### Which of the crystals that contain silicon meets a set band gap

Among 11 crystals that contain silicon, we look for a band gap of 4.756 eV within 0.200 eV. Candidates are run one after another with HSE06@PBE in GPAW 26.7.0. The structures had been relaxed beforehand with PBE. Known values of mean atomic mass for all candidates:

| candidate | structure | mean atomic mass (u) |
|---|---|---|
| SiGe3 | Cm | 61.49 |
| GeSiC2 | R3m | 31.18 |
| SiGeO4 | P2/c | 27.45 |
| SiGe2SnO8 | Pm | 35.00 |
| Hf2SiGeO8 | R3m | 48.81 |
| Zr3Si3N8 | P-6 | 33.57 |
| SiGe3 | P6_3mc | 61.49 |
| HfSi2SnO8 | P-1 | 40.11 |
| SiGeO4 | P-3m1 | 27.45 |
| ZrSiO4 | F-43m | 30.55 |
| Si2CN4 | Aea2 | 17.74 |

Guiding the search is a trend seen earlier in crystals that contain silicon, whose members with a higher mean atomic mass mostly show a smaller band gap.

1. A first run on SiGe3 (P6_3mc) yields 0.632 eV.
2. Too low. Moving to a lower mean atomic mass, we try Zr3Si3N8 (33.57 u) and get 3.318 eV.
3. A straight line through the last two results puts the target at a mean atomic mass of about 18.62 u. Of the candidates left, Si2CN4 comes nearest with 17.74 u, and it gives 5.748 eV.
4. The value lies above the target. Next is SiGeO4 (P2/c), whose mean atomic mass of 27.45 u is higher, and it gives 4.733 eV.

This crystal is the one sought, so the search ends after four runs.